Search among sheets that contain selenium for a given minimum direct gap

Task: among 12 sheets that contain selenium, find one with a minimum direct gap of 0.621 eV (tolerance 0.040 eV). Method: rev-vdW-DF2, in VASP 6.6.1, one candidate per run.

The mean nearest-neighbour distance of each candidate is known from earlier calculations:

\begin{tabular}{lrr}
\hline
candidate & form & mean nearest-neighbour distance (Å) \\
\hline
Mo2SeS3 & single layer & 2.427 \\
Bi2Te2Se & turned 180°, Te over Se & 3.034 \\
Mg2Al2Se5 & 2 layers & 2.475 \\
Al8Te2Se3S3 & single layer & 2.442 \\
AlIn2Se3 & 2 layers & 2.515 \\
AlInTeSe & 3 layers & 2.668 \\
Mo4Se7S & single layer & 2.492 \\
PbSe & turned 180°, Pb over a hollow & 2.824 \\
Hf2Se3S & single layer & 2.605 \\
ZrSn2Se3S3 & single layer & 2.608 \\
MgIn2Se4 & single layer & 2.596 \\
Sc2GeSe4 & single layer & 2.633 \\
\hline
\end{tabular}

In earlier results for sheets that contain selenium, the minimum direct gap is mostly smaller where the mean nearest-neighbour distance is larger. This is used to select among the candidates.

Run 1, Mo2SeS3: 1.668 eV.

Too high. Next candidate, larger in mean nearest-neighbour distance: PbSe (2.824 Å), with 0.610 eV.

This meets the target of 0.621 eV, so the search ends with this crystal.